### Finding the pressure that gives ZnSiN2 (Pna2_1) a set density

The question is which pressure brings the density of ZnSiN2 (Pna2_1) to 4.756 g/cm³, within 0.020 g/cm³. Each run uses PET-OMat-S in UPET 0.3.1. Runs can be made at 0, 5, 10, 15 and 20 GPa and at no other settings.

Run one: 15 GPa, with 5.108 g/cm³.

The value so far is too high. Since pressure raises the density, the next run uses 5 GPa, which gives 4.893 g/cm³.

A straight line through the last two runs reaches the target at about -1.4 GPa. The nearest available setting, 0 GPa, gives 4.769 g/cm³.

That is close enough to 4.756 g/cm³, within tolerance, so no further run is made.

Every run described, listed in order:

```
pressure (GPa)  density (g/cm³)
15                        5.108
5                         4.893
0                         4.769
```